This search varies the biaxial strain in the (001) plane for Mo2N (I4_1/amd) until its strain normal to the plane comes within 0.400 % of 2.675 %. Each run uses CHGNet 0.3.0 in the chgnet package. Runs are possible only at -2.4, -1.2, +1.2 and +2.4 %.

The first try uses +1.2 % and yields -1.641 %. The current result is too low. It is known that a crystal that is stretched in a plane usually gets thinner across it. This points to -2.4 %, which gives 5.034 %. A straight line through the last two results puts the target at roughly -1.1 %. At -1.2 %, the nearest setting available, the value is 2.756 %. This lies within the tolerance, so the search ends after three runs.